This search goes through 8 crystals that contain potassium looking for a net spin moment per atom of 0.196 μB, within 0.008 μB. We run PBE in SIESTA 5.4.2 on one candidate at a time. All geometries come from an earlier relaxation with PBEsol. For each candidate, the density of states near the Fermi level is known from calculations done before. The values are:

```
candidate         DOS within 0.2 eV of the Fermi level (states/eV per atom)
Rb2KVF6 (Fm-3m)                                                         0.8
K2MnAuF6 (Fm-3m)                                                        0.1
K2MnAgF6 (Fm-3m)                                                        0.2
K2MnCuF6 (Fm-3m)                                                        0.2
KVCuN2 (P-4m2)                                                          0.3
KMnIrAs2 (I-4m2)                                                        0.3
KFe2As2 (I4/mmm)                                                        0.8
K2LiMnF6 (Fm-3m)                                                        0.4
```

Earlier results for crystals that contain potassium show that those with a higher density of states near the Fermi level mostly have a smaller net spin moment per atom. We use this to guide the choice.

Starting with K2MnCuF6, we get a net spin moment per atom of 0.400 μB. The result is above the target, so the next pick has a higher density of states near the Fermi level. That is Rb2KVF6, with 0.8 states/eV per atom, and it gives 0.200 μB. That matches the target of 0.196 μB, so this crystal is our answer and the search is done.